**Searching among crystals of space group I-4 that contain oxygen for a chosen band gap**

This section searches 12 crystals of space group I-4 that contain oxygen for one with a band gap of 2.38 eV, to within 0.10 eV. Candidates are calculated one at a time with PBE in CP2K.

For each candidate, the formation energy is already known from earlier calculations. These values are listed below.

| candidate | formation energy (eV/atom) |
|---|---|
| Hf2VAlO8 | -3.045 |
| LiNiAsO4 | -1.176 |
| SrCaWMoO8 | -2.628 |
| BaSrRuSnO6 | -1.855 |
| ZrHfSn2O8 | -2.399 |
| AgMo2BiO8 | -1.559 |
| TaOsSb2O8 | -1.376 |
| BaSrZrHfO6 | -3.358 |
| TaOsAs2O8 | -1.225 |
| VBi2PO8 | -1.786 |
| SrZrSnPbO6 | -2.296 |
| TaOsBi2O8 | -1.459 |

The choice was guided by a trend seen in earlier results for crystals of space group I-4 that contain oxygen, namely that a higher formation energy mostly comes with a smaller band gap.

As a starting point, BaSrZrHfO6 is calculated, giving a band gap of 3.55 eV. With the result too high, SrCaWMoO8 is chosen next for its higher formation energy of -2.628 eV/atom. It gives 3.64 eV. The result for SrCaWMoO8 moved away from the target, contrary to the rule of thumb, which shows that the formation energy is not the only factor. The search nevertheless continues. With the result too high, VBi2PO8 is chosen next for its higher formation energy of -1.786 eV/atom. It gives 2.31 eV. This crystal is therefore the one that was sought, found after three runs.